### Screening crystals of space group I4_1/amd by Fermi velocity

Using PBEsol in the unnamed plane-wave code, we calculate the Fermi velocity of candidates from a set of 11 crystals of space group I4_1/amd, one at a time, until one lies within 0.400 ×10⁵ m/s of 9.942 ×10⁵ m/s. Here are the volumes per atom of the candidates, all from earlier calculations.

```
candidate,volume per atom (Å³)
TiAl,15.963
NiCu,10.776
Al,18.751
NiAg,13.467
NbCu,14.646
CuPt,13.374
Si,15.014
NbIn,19.105
AlPt,14.375
AlAg,16.248
PtRh,14.257
```

We can use a trend from earlier results here. For crystals of space group I4_1/amd, those with a larger volume per atom mostly also have a higher Fermi velocity.

For CuPt, the first crystal we try, the result is 2.859 ×10⁵ m/s. That is too low, so we move to a crystal with a larger volume per atom: AlAg, at 16.248 Å³. It gives 10.050 ×10⁵ m/s. With this result, the crystal we were after has been found.